**Finding the biaxial strain in the (001) plane at which Hf2Ni3Si4 (Cmce) reached the mean nearest-neighbour distance we wanted**

What we set out to find was the biaxial strain in the (001) plane that brought the mean nearest-neighbour distance of Hf2Ni3Si4 (Cmce) to 2.4350 Å within 0.0005 Å, using PBE calculations in VASP. Only the settings 0, +1, +2 and +3 % are admissible for the calculations.

We started at 0 % and got 2.4216 Å. At this point the value was too low. We knew that stretching a crystal usually moves its atoms apart, so we moved to +2 %, which gave 2.4338 Å.

The last change helped but fell short, so the next run went further, at +3 %, and gave 2.4351 Å. This result was close enough to the target of 2.4350 Å, and the search ended after three runs. For exactly 2.4350 Å, interpolating between the runs gave a setting of about +2.92 %.